The task is to find, among 9 crystals of space group Fmmm, one with a maximum atomic spin moment of 3.197 μB, to within 0.080 μB. Each candidate is calculated separately with PBE in VASP 6.6.1. Previous calculations provide the mean nearest-neighbour distance of each candidate. They are listed in the table below.

```
candidate,mean nearest-neighbour distance (Å)
FeWB,2.294
Mn,2.428
FeNiB,2.134
FePd2Pt,2.714
Fe2Ru,2.477
Fe2Pd,2.616
Co2PbCO,2.027
FePtB,2.294
CoNiB,2.122
```

For crystals of space group Fmmm, previous results suggest a simple guide: where the mean nearest-neighbour distance is larger, the maximum atomic spin moment is mostly larger as well. The candidates are picked with this in mind.

First calculated is FeWB, and the result is 1.945 μB. Since the result lies below the target, we turn to a crystal with a larger mean nearest-neighbour distance. This is Fe2Ru, at 2.477 Å, and it gives 2.573 μB. A straight line through the last two results puts the target at a mean nearest-neighbour distance of about 2.659 Å. Of the candidates left, Fe2Pd comes nearest (2.616 Å), and it gives 2.790 μB. The value is too low. A larger mean nearest-neighbour distance should help, so FePd2Pt (2.714 Å) is next. Its result is 3.161 μB. That is within the tolerance of the target, and this crystal is the one we wanted.